The target is a density of 3.709 g/cm³ for Al4SbAs3 (Cm), within 0.010 g/cm³. The setting to vary is biaxial strain in the (010) plane. Each run uses SevenNet-0+D3(BJ) in SevenNet. The settings at which a calculation may be performed are restricted to 0, +1.5, +3 and +4.5 %.

The search begins at 0 %. There the value is 3.915 g/cm³.
So far the result was too high. It is known that stretching a crystal usually lowers its density. That pointed to +1.5 % as the next setting. The run gave 3.848 g/cm³.
A straight line through the last two runs reaches the target at about +4.6 %. The nearest available setting is +4.5 %. It gives 3.712 g/cm³.
The target is 3.709 g/cm³, and this is within the tolerance. We stop here.